### Selection of a crystal with a target maximum atomic spin moment from crystals of two elements

Which of 15 crystals of two elements has a maximum atomic spin moment of 2.83 μB, within 0.08 μB? The candidates are calculated one by one with PBEsol in FLEUR.

The following table lists the density of states near the Fermi level of the candidates, taken from earlier calculations.

```
candidate,structure,DOS within 0.2 eV of the Fermi level (states/eV per atom)
FeNi3,Cu3Au type,0.73
Ni3Pd,Pmmn,1.92
Fe3Pd2,I4/mmm,0.75
Fe2Co,Fmmm,0.78
Ni3Pd,Cu3Au type,1.60
FeRu,P4/nmm,1.06
Mn2Cu3,I4/mmm,0.63
Fe4N,P-43m,1.19
CoIr,P-3m1,1.03
Mn3Ga,I4/mmm,0.85
AlFe7,I4/mmm,1.08
Co3Cu,P-6m2,0.98
HfV,CsCl type,1.77
LaCo5,P6/mmm,1.56
Fe3Au,Cu3Au type,0.94
```

In earlier results for crystals of two elements, the density of states near the Fermi level and the maximum atomic spin moment mostly move in opposite directions: a higher density of states near the Fermi level goes with a smaller maximum atomic spin moment. This is used to select candidates. Starting with FeRu, the calculation gives a maximum atomic spin moment of 2.28 μB. This is too low, so a crystal with a lower density of states near the Fermi level is taken next: Fe2Co, whose density of states near the Fermi level is 0.78 states/eV per atom. It gives 2.48 μB. Since the value is too low, a candidate with a lower density of states near the Fermi level follows, namely Mn2Cu3 with 0.63 states/eV per atom. The calculation gives 3.41 μB. A straight line through the last two results puts the target at a density of states near the Fermi level of about 0.72 states/eV per atom. Of those left, FeNi3 comes nearest (0.73 states/eV per atom), and it gives 2.84 μB. This crystal is therefore the one sought, and the search ends.